Our task is to find the pressure at which ZrHfO4 (Pc) has a minimum direct gap of 4.455 eV, within 0.030 eV. Calculations with PBEsol, run in Quantum ESPRESSO 7.5, will answer it. We can carry out runs at 0, 4, 8, 12 and 16 GPa and at no other settings.

Starting at 0 GPa, we find 3.855 eV. Starting at an end of the range gave a value that was too low. That leaves a single direction to search in, and the next choice is 8 GPa. It yields 4.258 eV. The last two points, joined by a straight line, reach the target at about 11.9 GPa. At 12 GPa, the nearest setting, the result is 4.384 eV. A linear estimate from the last two runs puts the target near 14.3 GPa. The nearest setting we can use is 16 GPa, and it gives 4.450 eV. That is close enough to the target of 4.455 eV, so we stop.